The question here is which pressure gives La2AlRuO6 (P4/mmm) a volume per atom of 11.541 Å³, within 0.020 Å³. I calculated it with PET-MAD-S 1.6 in UPET. I have 0, 1.5, 3 and 6 GPa to choose from when setting up runs, and nothing in between.

At 3 GPa the result is 11.379 Å³. The result so far is too low. Since pressure lowers the volume per atom, I moved to 1.5 GPa, which gives 11.464 Å³.

The linear estimate from the last two points is about 0.1 GPa. I ran the closest available setting, 0 GPa, and got 11.553 Å³. This lies within the tolerance, which ends the search after three runs.